**Finding the biaxial strain in the (100) plane at which Sr3CdFe2O6 (C2/m) has the desired density**

At what biaxial strain in the (100) plane does the density of Sr3CdFe2O6 (C2/m) reach 5.546 g/cm³, within 0.010 g/cm³? This is determined by calculations with PBE in VASP. Runs can be carried out at the following settings only: -1.6, -0.8, 0, +0.8 and +1.6 %.

The search begins at +0.8 %, with a result of 5.495 g/cm³.

The value obtained is too low. Physically, stretching a crystal usually lowers its density. The search accordingly proceeds to 0 %, with a result of 5.549 g/cm³.

This is within the tolerance, and the search ends here.

Interpolating between the runs gives about +0.044 % for a value of exactly 5.546 g/cm³.